For Fe2CoGe (F-43m), we search for the biaxial strain in the (110) plane that gives a volume per atom of 11.47 Å³, within 0.03 Å³, using r2SCAN as implemented in GPAW. We compute this quantity only at -2, -1, 0, +1 and +2 %.

The search begins at 0 %, which yields 11.61 Å³. Because stretching a crystal usually gives it more volume and the present value is too high, we choose −2 % as the next setting. It gives 11.31 Å³. From a linear estimate, the target lies at about −0.9 %. The nearest setting we can use is −1 %, and it yields 11.46 Å³. With this value inside the tolerance around the target of 11.47 Å³, the search concludes.